We want the biaxial strain in the (0001) plane at which the volume per atom of Sc4InN5 (R-3m) comes to 11.704 Å³, give or take 0.040 Å³, and we are finding it with MACE-MPA-0 in MACE 0.3.16. For now, the set of settings we can run is limited to -3, -2, -1 and 0 %.

We started at 0 % and got 11.807 Å³. So far the result is too high. Since stretching a crystal usually gives it more volume, we moved to −2 % next, and that gave 11.453 Å³. A straight line through the last two runs reaches the target at about −0.6 %. The nearest setting we can use is −1 %, which gives 11.629 Å³. The search ends without a match. The target of 11.704 Å³ falls between the results for −1 % and 0 %, two neighbouring settings, yet both miss the tolerance. −1 % comes closest at 11.629 Å³, and interpolating linearly puts the target at roughly −0.6 %.